We looked for a crystal among 14 crystals that contain aluminium whose maximum zone-centre phonon frequency without LO shift is 304.98 cm⁻¹, with a tolerance of 10.00 cm⁻¹. Each candidate was calculated in turn with PET-OMat-S in UPET.

Here are the mean nearest-neighbour distances of all the candidates, as found in earlier calculations.

```json
[
  {"candidate": "Al6Ni2PtRh3 (P4mm)", "mean nearest-neighbour distance (Å)": 2.5621},
  {"candidate": "Al6CoPtIr4 (P4/mmm)", "mean nearest-neighbour distance (Å)": 2.5881},
  {"candidate": "AlBSbN (R3m)", "mean nearest-neighbour distance (Å)": 1.8540},
  {"candidate": "AlCo2Pt (Pmmm)", "mean nearest-neighbour distance (Å)": 2.4990},
  {"candidate": "Al2GaInN4 (P-42m)", "mean nearest-neighbour distance (Å)": 1.9601},
  {"candidate": "Zr3TiZnAl3 (Pm)", "mean nearest-neighbour distance (Å)": 2.8917},
  {"candidate": "YAlN2 (I4_1/amd)", "mean nearest-neighbour distance (Å)": 2.0476},
  {"candidate": "AlGaInAs3 (P3m1)", "mean nearest-neighbour distance (Å)": 2.5285},
  {"candidate": "Al3Ga3Sb2N4 (Cm)", "mean nearest-neighbour distance (Å)": 2.0796},
  {"candidate": "AlCoNi (I4mm)", "mean nearest-neighbour distance (Å)": 2.4555},
  {"candidate": "AlGa2In3P6 (P31m)", "mean nearest-neighbour distance (Å)": 2.4321},
  {"candidate": "Al4Cu5Ir (C2/m)", "mean nearest-neighbour distance (Å)": 2.4627},
  {"candidate": "Sc3AlInN5 (Imm2)", "mean nearest-neighbour distance (Å)": 2.1897},
  {"candidate": "Na5AlSe2S2 (P2_1)", "mean nearest-neighbour distance (Å)": 2.5623}
]
```

For crystals that contain aluminium, a larger mean nearest-neighbour distance usually goes along with a lower maximum zone-centre phonon frequency without LO shift, based on earlier results. This helped us choose the next candidate.

For YAlN2, our first candidate, we get a maximum zone-centre phonon frequency without LO shift of 630.13 cm⁻¹.

This is too high, so next we tried a crystal with a larger mean nearest-neighbour distance: Al6CoPtIr4, whose mean nearest-neighbour distance is 2.5881 Å. It gives 424.42 cm⁻¹.

This is higher than we want, so we went to Zr3TiZnAl3, whose mean nearest-neighbour distance of 2.8917 Å is larger. We get 305.87 cm⁻¹.

This matches 304.98 cm⁻¹ within the tolerance, so the search is over.